## Screening crystals of four elements by volume per atom

The task is to find which of 13 crystals of four elements has a volume per atom of 12.279 Å³, give or take 0.700 Å³. Each candidate is calculated in turn with PBEsol, using VASP 6.6.1. Each candidate comes with a known mean atomic mass, as listed here.

<table>
<tr><th>candidate</th><th>structure</th><th>mean atomic mass (u)</th></tr>
<tr><td>Ga3SbAs2P2</td><td>Cm</td><td>67.8</td></tr>
<tr><td>BaHfCuO4</td><td>I4mm</td><td>63.3</td></tr>
<tr><td>PbSbS2Br</td><td>C2/m</td><td>94.6</td></tr>
<tr><td>Co2Ni2PdPt</td><td>P3m1</td><td>89.5</td></tr>
<tr><td>Ta4Nb2CN2</td><td>P1</td><td>105.5</td></tr>
<tr><td>LaScAl2O6</td><td>I-42m</td><td>33.4</td></tr>
<tr><td>LiMg14BiO16</td><td>P4/mmm</td><td>25.4</td></tr>
<tr><td>CdSbS2Br</td><td>C2/m</td><td>75.6</td></tr>
<tr><td>GaIn2Sb2P</td><td>I-4m2</td><td>95.6</td></tr>
<tr><td>Li2NbOsS6</td><td>R-3</td><td>48.9</td></tr>
<tr><td>Al2GaP2N</td><td>P3m1</td><td>33.3</td></tr>
<tr><td>Ca2ZrGeO6</td><td>Amm2</td><td>34.0</td></tr>
<tr><td>Co6PtRuC2</td><td>P4/mmm</td><td>67.4</td></tr>
</table>

For crystals of four elements, earlier results suggest a useful rule: where the mean atomic mass is higher, the volume per atom is mostly larger too. This helps decide which candidate to try. We start with CdSbS2Br. Its volume per atom is 23.894 Å³. Too high, so we move to a lower mean atomic mass. The choice is LiMg14BiO16, whose mean atomic mass is 25.4 u, and its result is 9.937 Å³. A linear estimate from the two latest results suggests a mean atomic mass of roughly 33.8 u. Among those not yet tried, Ca2ZrGeO6 is nearest, with 34.0 u. Its result is 12.742 Å³. This is close enough to the target of 12.279 Å³, so this crystal is the one the search was looking for, found after three runs.